The task was to find a crystal with a Fermi velocity of 5.227 ×10⁵ m/s, within 0.100 ×10⁵ m/s, among 8 crystals of space group Cmmm. Calculations used PBE+rVV10L in VASP, one crystal after another. A prior relaxation with PBE supplied the crystal structures.

We already had the mean atomic mass of all candidates. Here it is.

```
candidate  mean atomic mass (u)
TiW                         116
TaRe                        184
TiMo                         72
WMo                         140
TaW                         182
TaNb                        137
TaMn                        118
TaMo                        138
```

For crystals of space group Cmmm, earlier data linked mean atomic mass and Fermi velocity. A higher mean atomic mass mostly came with a higher Fermi velocity. That guided which candidate we tried. We started with TiW. It gave 3.967 ×10⁵ m/s. The value fell short, so we moved to a higher mean atomic mass. TaMo, at 138 u, gave 6.438 ×10⁵ m/s. The linear estimate gave a mean atomic mass of about 127 u. TaMn, at 118 u, was the nearest candidate left. Its result was 4.078 ×10⁵ m/s. A straight line through the last two results put the target at a mean atomic mass of about 128 u. Of the crystals left, TaNb came nearest, with 137 u. It gave 5.206 ×10⁵ m/s. That was within the tolerance, so this crystal was the one sought. No more crystals were tried.